The task was to find which of 12 crystals that contain tantalum had a density of 11.02 g/cm³, within 0.30 g/cm³. The density was calculated with PET-OMAD-S in UPET for one candidate at a time. The known mean atomic mass of each candidate is given below.

```
candidate           mean atomic mass (u)
TaC (rock salt)                    96.48
Ta10NbV (C2/m)                    162.78
Ta2Nb2TeC2S (Pmm2)                 91.42
TaPtSi2 (P4/mmm)                  108.05
TaInC2 (P6_3mc)                    79.95
Ta2VSi3C6 (P3m1)                   47.43
TaP (rock salt)                   105.96
Ta2VC3 (P-3m1)                     74.81
ZrTaCN (P4/mmm)                    74.55
ZrTaC2 (P4/nmm)                    74.05
TaGaC2 (P3m1)                      68.67
Ta3W2C5 (I4/mmm)                   97.06
```

For crystals that contain tantalum, earlier results had shown that the mean atomic mass and the density mostly rose together, with a higher mean atomic mass giving a higher density. We relied on this when choosing.

The search began with ZrTaC2. Its density was calculated as 10.49 g/cm³. Since the value was too low, the next candidate had a higher mean atomic mass. This was Ta2VC3, with a mean atomic mass of 74.81 u, and it gave 12.15 g/cm³. The result was above the target, and we moved to a lower mean atomic mass with ZrTaCN (74.55 u), which gave 10.89 g/cm³. That result matched 11.02 g/cm³ within the tolerance, so the search stopped after three runs.